Goal: an in-plane stress of 2.308 GPa (tolerance 0.200 GPa) for Ge (diamond), by adjusting the biaxial strain in the (001) plane. Method: PBEsol in VASP. I can only run calculations at the following settings: -2, -1, +1 and +2 %.

I started at +1 % and obtained 1.188 GPa.
The last value was too low. Because more stretching needs more tensile stress, I chose +2 % for the next run, and it gave 2.290 GPa.
The result lies within the tolerance of the target, so no further runs are needed.